## Transverse strain of Mg2ZnO3 (P-3m1) as a function of strain along [0001] under uniaxial stress

Here the transverse strain of Mg2ZnO3 (P-3m1) should come out at 0.190 %, within 0.030 %. The unknown is the strain along [0001] under uniaxial stress. We search for it with PET-OMat-S+D3(BJ) runs in UPET. Runs are only possible at -1.6, -0.8, +0.8 and +1.6 %.

The first run is at +1.6 %. It gives -0.324 %. The result so far is too low. Physics gives a guide here: a crystal that is stretched in one direction usually shrinks across it. Following it, we choose +0.8 % and obtain -0.168 %.

On a straight line through the last two results, the target lies at about -1.04 %. At -0.8 %, the nearest available setting, we get 0.177 %. That lies within the tolerance. The search is complete after three runs.